The surface energy of films with (11-20) faces: a targeted search

The question addressed here is which of 10 films with (11-20) faces reaches a surface energy of 0.24 J/m², allowing a deviation of 0.04 J/m². Candidates were calculated singly with PET-OMAD-S in UPET. Values of the mean nearest-neighbour distance from earlier calculations are available for all candidates and are shown in the table.

```
candidate	crystal structure	film	mean nearest-neighbour distance (Å)
Ga2SbAs(11-20)	R3m	6.4 Å	2.49
CoPtO2(11-20)	R-3m	7.0 Å	1.88
In5Sb2P3(11-20)	R3m	6.5 Å	2.62
Sn3TeSe2(11-20)	P-3m1	4.4 Å	2.78
GaInS3(11-20)	R3c	9.5 Å	2.32
AlBP2(11-20)	P3m1	7.0 Å	2.04
LiMoC2(11-20)	R-3m	6.1 Å	2.00
ScAlAs2(11-20)	R-3m	7.6 Å	2.51
TiAlBi2O6(11-20)	R-3	11.1 Å	1.94
HgCdTe2(11-20)	R3m	9.4 Å	2.77
```

For films with (11-20) faces, earlier results indicate that the surface energy is mostly lower where the mean nearest-neighbour distance is larger. The choice of candidates follows this tendency.

A first calculation on LiMoC2(11-20) yields 1.33 J/m². The value lies above the target. HgCdTe2(11-20), whose mean nearest-neighbour distance is larger at 2.77 Å, is therefore calculated next and gives 0.20 J/m². This crystal meets the target within the tolerance and is the one sought.